Finding a crystal with a given electronic permittivity among crystals of space group F-43m that contain fluorine

The search ran over 8 crystals of space group F-43m that contain fluorine, looking for an electronic permittivity of 2.31 within 0.02. Candidates were calculated one after another with PBEsol in VASP.

From earlier calculations we already had the band gap of each candidate, listed below.

```
candidate  band gap (eV)
LiTlGeF6            4.35
NaTlGeF6            5.18
RbKAlAgF6           2.97
RbKNiF6             1.69
TlAgGeF6            2.86
CsKPdF6             2.29
KNaGeF6             5.95
CsKSiF6             7.15
```

Among crystals of space group F-43m that contain fluorine, earlier results showed a larger band gap mostly going with a lower electronic permittivity, and that guided which candidate we picked.

Our first calculation was for KNaGeF6 and gave an electronic permittivity of 1.90. With the result below the target, we chose RbKAlAgF6, which had a smaller band gap at 2.97 eV, and got 2.31. That matched 2.31, which made this the crystal we had been after.